### Biaxial strain in the (0001) plane required for a given band gap in AlGaO3 (R32)

The aim is the biaxial strain in the (0001) plane giving AlGaO3 (R32) a band gap of 4.09 eV, within 0.04 eV, found by PBEsol calculations in Quantum ESPRESSO 7.5. Values exist only at -2, -1, 0, +1 and +2 %, with no intermediate settings.

Run one, at 0 %, gives 4.01 eV.
The value is too low, and one run does not show which way to go, so +1 % is tried next: 3.82 eV.
That step moved away from the target, so the search turns to -1 %, with 4.19 eV.
The target of 4.09 eV falls between the results of the neighbouring settings -1 % and 0 %, and the search ends without a setting that meets it. Linear interpolation suggests about -0.4 %. Of the two, 0 % is closer, with 4.01 eV.